The question is which of 13 crystals that contain lanthanum has a mean nearest-neighbour distance of 2.8087 Å. A tolerance of 0.0300 Å is allowed. Each candidate is calculated one at a time with LDA in the unnamed plane-wave code. Below, each candidate appears with its known mean atomic mass.

| candidate | structure | mean atomic mass (u) |
|---|---|---|
| LaBiTe2O | P4/nmm | 123.82 |
| LaYAl2O6 | P4/mmm | 37.78 |
| La2RuSbO6 | Fm-3m | 59.66 |
| LaMg2Cu9 | P6_3/mmc | 63.29 |
| LaNbAlPbO6 | F-43m | 56.20 |
| LaLuAl2O6 | I-42m | 46.38 |
| La2TiMnO6 | Fm-3m | 47.66 |
| LaZn2 | P6/mmm | 89.89 |
| LaYO3 | P-3m1 | 55.16 |
| LaZrAlPbO6 | F-43m | 56.03 |
| LaScTa2O8 | C2 | 56.15 |
| La2TiVO6 | Fm-3m | 47.26 |
| La2Co3AuSi4 | P-4m2 | 76.39 |

We limit the rule to crystals that contain lanthanum. For these, earlier results show that a higher mean atomic mass mostly means a larger mean nearest-neighbour distance. The next candidate is chosen accordingly.

The search begins with La2TiMnO6. It gives 2.0455 Å. The result lies below the target. So we move to a higher mean atomic mass. LaZn2, with 89.89 u, gives 2.7944 Å. LaZn2 meets the target with 2.7944 Å. The search took two runs.